Among 11 crystals that contain aluminium, a Debye temperature of 308.82 K (tolerance 10.00 K) is sought. Each candidate is calculated in turn with PET-OMat-S using UPET 0.3.1. The table lists the volume per atom of every candidate, taken from earlier calculations.

| candidate | structure | volume per atom (Å³) |
|---|---|---|
| Al8SbAs2P5 | R3m | 22.52 |
| Al4Cu2AsPSe4 | C222 | 22.14 |
| Al2B2P3N | Fmm2 | 13.64 |
| Al3Co4Si | R3 | 11.75 |
| Al4Co2AgRu | I4/mmm | 13.17 |
| Al2InB3Sb5As | P1 | 23.92 |
| Al3GaInP5 | R3m | 21.91 |
| TiAlAg2 | Cmcm | 16.92 |
| TiTaAl2C4 | C2/m | 10.32 |
| Al3In3P2N4 | Cm | 15.94 |
| ZnAlPS | R3m | 20.53 |

In earlier results for crystals that contain aluminium, the Debye temperature is mostly lower when the volume per atom is larger. This is used to choose the next candidate. The search starts with TiTaAl2C4, which gives 622.67 K. Since the value is above the target, a candidate with a larger volume per atom follows: Al3GaInP5, at 21.91 Å³. Result: 437.35 K. To bring the value down, Al2InB3Sb5As is taken next, with a larger volume per atom of 23.92 Å³. It gives 303.55 K. This is the crystal sought, and the search ends.